ZnSiN2 (Pna2_1), static permittivity. Want 9.68, within 0.04. Will scan biaxial strain in the (010) plane. PBE calculations in VASP. We can compute at -2, -1, 0, +1 and +2 % and at no other settings.

First run at +2 %: 10.53. The value from the first run was too high. That run was already at an end of the available settings. So the search moves to the one side left. Next is +1 %, with 10.25.

By a straight line through the last two points, the target lies at about -1.0 %. The run at -1 %, the closest setting available, gives 9.84. A line through the last two points hits the target near -1.8 %. Closest option is -2 %. Got 9.70. This is within the tolerance of the target. The search ends.

Table of runs, in order:

```
strain (%)  static relative permittivity
2                                  10.53
1                                  10.25
-1                                  9.84
-2                                  9.70
```